Using UPET and PET-MAD-S 1.6+D3(BJ), we sought the strain along [100] under uniaxial stress at which the volume per atom of W3MoS8 (Imm2) comes to 17.66 Å³, with a tolerance of 0.02 Å³. No setting other than -3, -2, -1 and 0 % can be run.

At -3 %, the starting value is 17.55 Å³.

Because stretching a crystal usually gives it more volume, a result that is too low points to -2 %. That run gives 17.67 Å³. This lies close enough to the target of 17.66 Å³, and the search is complete after two runs.